Which of 8 crystals of space group R3m has a maximum zone-centre phonon frequency without LO shift of 269 cm⁻¹, within 9 cm⁻¹? We calculate the maximum zone-centre phonon frequency without LO shift with PBE+D4 in CP2K, one candidate at a time. Earlier calculations give the mean nearest-neighbour distance of each candidate:

| candidate | mean nearest-neighbour distance (Å) |
|---|---|
| InTe | 2.83 |
| ZnSiN2 | 1.78 |
| GaTlP2 | 2.43 |
| AlTlP2 | 2.42 |
| GaInSe2 | 2.58 |
| As2Te2Se | 2.78 |
| HgZnTe2 | 2.70 |
| InTlP2 | 2.58 |

Among crystals of space group R3m, earlier results show that a larger mean nearest-neighbour distance mostly goes with a lower maximum zone-centre phonon frequency without LO shift. This guides the choice. The first candidate is HgZnTe2, with a maximum zone-centre phonon frequency without LO shift of 184 cm⁻¹. The value is too low. Next comes GaInSe2, with a smaller mean nearest-neighbour distance of 2.58 Å, and it gives 268 cm⁻¹. That is within the tolerance, so this crystal is the one sought. The search stops here.